The question was which of 9 crystals that contain oxygen has a Fermi velocity of 8.698 ×10⁵ m/s, to within 0.200 ×10⁵ m/s. I calculated the Fermi velocity for one candidate at a time with AM05 in Quantum ESPRESSO.

Earlier calculations already give us the mean nearest-neighbour distance for every candidate, listed here:

```
candidate,structure,mean nearest-neighbour distance (Å)
PrO2,fluorite,2.451
LiInO,P4/mmm,2.156
InAuO,P4/mmm,2.301
TaMoCO,P3m1,2.164
HgO,rock salt,2.427
ReO3,ReO3 type,1.878
InHgO,P4/mmm,2.422
NiO,zinc blende,1.909
InAgO,P4/mmm,2.268
```

For crystals that contain oxygen, previous results suggest that where the mean nearest-neighbour distance is larger, the Fermi velocity is mostly lower. I let that guide the search.

The search began with TaMoCO, giving 3.858 ×10⁵ m/s.

Since the result is below the target, I picked ReO3, whose mean nearest-neighbour distance is smaller, at 1.878 Å. It came out at 8.704 ×10⁵ m/s.

So this is the crystal in question, and the search ended after two runs.